**Selecting a crystal by band gap among crystals that contain zinc**

mBJ calculations in VASP are run one candidate at a time to find which of 9 crystals that contain zinc has a band gap of 2.5 eV, within 0.1 eV. The crystal structures had been relaxed with PBE before these calculations.

The table lists the mean atomic mass of each candidate, which is already known.

| candidate | mean atomic mass (u) |
|---|---|
| Zn3Al2O6 (R3m) | 31.46 |
| ZnCd2HgTe2Se2 (Pm) | 112.99 |
| MgZn2CdSn2O8 (Pm) | 45.21 |
| ZnSnN2 (R3m) | 53.03 |
| ZnCdSn2O6 (Cm) | 51.12 |
| ZnSiO3 (C2/m) | 28.29 |
| ZnCdTe2 (R3m) | 108.25 |
| MgZn7S8 (P3m1) | 46.15 |
| Mg3Zn4CdSe8 (Pm) | 67.41 |

Earlier results for crystals that contain zinc show that those with a higher mean atomic mass mostly have a smaller band gap, and this guides the choice. The search begins with ZnCd2HgTe2Se2, which gives 1.1 eV. Since the result is too low, Mg3Zn4CdSe8 is chosen for its lower mean atomic mass (67.41 u). It gives 2.8 eV. Too high. Next comes ZnCdTe2, whose mean atomic mass is higher at 108.25 u, and it gives 1.8 eV. The search ends without a match. Based on the results so far and the rule guiding the search, the wanted crystal should have a mean atomic mass between 67.41 u and 108.25 u, but none of the untried candidates falls in that range. The closest result was that of Mg3Zn4CdSe8, at 2.8 eV.